Adjusting share of In replaced by Ga to reach a specified volume per atom in InBPN (P3m1)

At which share of In replaced by Ga does the volume per atom of InBPN (P3m1) reach 13.9 Å³, within 0.1 Å³? Calculations with r2SCAN in the unnamed code are used to find it. Runs are possible at 0, 33.3, 66.7 and 100 % only.

The first run, at 100 %, gives 11.8 Å³. Because the first run sat at the edge of the range and its value was too low, the search can only move in one direction. 66.7 % is next and yields 12.4 Å³. Still short of the target in the same direction, so the next run is at 33.3 %. It gives 13.2 Å³. The last two results, joined by a straight line, reach the target at about 4 %. At 0 %, the nearest available setting, the result is 13.9 Å³. The target of 13.9 Å³ is reached at 0 %, with 13.9 Å³, after four runs.